Finding the biaxial strain in the (001) plane that gives ZnS (zinc blende) a wanted volume per atom

This section searches for the biaxial strain in the (001) plane that brings the volume per atom of ZnS (zinc blende) to 20.70 Å³, within 0.02 Å³. All runs use PBE in CP2K. Our runs are limited to the settings 0, +0.8, +1.6 and +2.4 %.

The first run, at 0 %, gives 20.30 Å³. The current value is too low, and stretching a crystal usually gives it more volume. The next setting is therefore +1.6 %. It returns 20.57 Å³.

Drawing a straight line through the last two results, we place the target at about +2.37 %. At +2.4 %, the nearest setting we can use, the result is 20.69 Å³. This lies within the tolerance of the target, so the search ends after three runs.